Finding the biaxial strain in the (001) plane that gives CaGa4O7 (C2/c) a chosen minimum direct gap

We look for the biaxial strain in the (001) plane that brings the minimum direct gap of CaGa4O7 (C2/c) to 2.601 eV within 0.010 eV, using PBE+D3 in CP2K 2026.2. All structures were relaxed with PBE before these calculations. The set of possible settings consists of -2, -1, 0, +1 and +2 % and nothing in between.

We begin with +1 %. The result is 2.417 eV. Since the value is too low and the direction unknown, we add a run at +2 %. It returns 2.347 eV. A straight line through the last two runs reaches the target at about −1.6 %. The nearest available setting, −2 %, gives 2.604 eV. That is close enough to the target 2.601 eV, and the search ends. It takes three runs in total.